**Search for the strain along [010] under uniaxial stress that gives Ni3Pt (Pmmm) a target density**

The question is at which strain along [010] under uniaxial stress the density of Ni3Pt (Pmmm) reaches 13.06 g/cm³, within 0.01 g/cm³. Calculations with WC in SIESTA 5.4.2 answer it. Calculations can be performed at 0, +0.8, +1.6 and +2.4 % and at no other setting.

A first run at +2.4 % gives 13.00 g/cm³. The current value is too low. It is known that stretching a crystal usually lowers its density. The next setting is chosen on that basis. The run uses +1.6 %. It gives 13.03 g/cm³. The last two results define a straight line. It meets the target near +0.80 %. The next run is at +0.8 %, the nearest available setting, and gives 13.06 g/cm³. The condition is fulfilled. No further runs are needed.